The aim is to find, among 11 crystals that contain nitrogen, one with a degree of spin polarisation near the Fermi level of 13.17 % (tolerance 2.00 %). Candidates are calculated one by one using PBE in ABINIT. The table below gives the known mean atomic mass for every candidate.

| candidate | structure | mean atomic mass (u) |
|---|---|---|
| TaRu3N4 | P-3m1 | 68 |
| Ta2MoN3 | P-62m | 83 |
| Ti2CrN3 | P-3m1 | 32 |
| MnIr3N | Pm-3m | 129 |
| VN | zinc blende | 32 |
| Ta2NbCrN4 | P3m1 | 70 |
| CdCo3N | Pm-3m | 61 |
| CrN | rock salt | 33 |
| V3CdN | Pm-3m | 56 |
| CrInCN | P4/mmm | 48 |
| Cr2CN | P-3m1 | 33 |

The choice was guided by earlier results for crystals that contain nitrogen: where the mean atomic mass is higher, the degree of spin polarisation near the Fermi level is mostly lower.

Starting with Cr2CN, the calculated degree of spin polarisation near the Fermi level is 42.23 %.

As the result exceeds the target, the next candidate has a higher mean atomic mass. TaRu3N4 (68 u) yields 11.93 %.

This crystal is therefore the one sought, and the search ends here.